# Screening films that contain tungsten for a given density of states near the Fermi level

Which of the 10 films that contain tungsten has a density of states near the Fermi level of 0.727 states/eV per atom, to within 0.020 states/eV per atom? Calculations with PBEsol in Quantum ESPRESSO answer this, taking one candidate at a time. The table lists the mean nearest-neighbour distance of each candidate as obtained in earlier calculations.

| candidate | crystal structure | film | mean nearest-neighbour distance (Å) |
|---|---|---|---|
| WMo4(010) | Fmmm | 8.9 Å | 2.6489 |
| Ag2W11(001) | – | 8 Å, Ag at the surface | 2.5777 |
| Ni2Ir3W5(100) | – | 11 Å, Ni at the surface | 2.6181 |
| ZrTi2WC4(11-20) | R-3m | 7.8 Å | 2.0888 |
| W3MoSi8(010) | Immm | 11.7 Å | 2.5509 |
| AgW3(010) | Cmmm | 4.4 Å | 2.5995 |
| WMoO4(100) | Cmmm | 13.9 Å | 1.9416 |
| RuW3Mo(100) | – | 13 Å, Ru at the surface | 2.5978 |
| WP(11-20) | – | 10 Å, P at the surface | 2.4205 |
| RuWO5(010) | Amm2 | 7.8 Å | 1.8582 |

In earlier results for films that contain tungsten, the density of states near the Fermi level mostly rises with the mean nearest-neighbour distance: a larger mean nearest-neighbour distance goes with a higher density of states near the Fermi level. The candidates are chosen accordingly.

1. Starting with AgW3(010), the calculated density of states near the Fermi level is 1.041 states/eV per atom.
2. The result exceeds the target. The next candidate has a smaller mean nearest-neighbour distance: WP(11-20) (2.4205 Å), giving 0.721 states/eV per atom.

With this result the crystal matches the target of 0.727 states/eV per atom within the tolerance, and the search stops.